The task is to find the biaxial strain in the (0001) plane at which the density of Zr3HfSe8 (P-3m1) reaches 6.250 g/cm³, within 0.007 g/cm³. This is answered by calculations with LDA in SIESTA. The settings for which runs can be made are limited to 0, +0.5, +1 and +1.5 %. Values between or beyond these cannot be calculated.

The first run, at 0 %, gives 6.345 g/cm³. The current value is too high. It is known that stretching a crystal usually lowers its density, so the search continues with +1 %, which yields 6.247 g/cm³. The target is thus met within the tolerance, and the search concludes after two runs.